The maximum zone-centre phonon frequency without LO shift of Si (R-3) depends on the biaxial strain in the (0001) plane. We seek the setting that gives 466.1 cm⁻¹, within 3.0 cm⁻¹, using calculations with PET-MAD-S 1.6 in UPET. The admissible settings for a run are -2, -1, 0, +1 and +2 %. No other values can be treated.

Starting at 0 %, we obtain 478.0 cm⁻¹.
The result lies above the target. To learn in which direction to move, we make a second run at +2 % and obtain 453.9 cm⁻¹.
Drawing a straight line through the two most recent points, we expect the target at roughly +1.0 %. The closest setting we can use is +1 %. It gives 465.5 cm⁻¹.
The result is within the tolerance, so the target of 466.1 cm⁻¹ is met and no further runs are needed.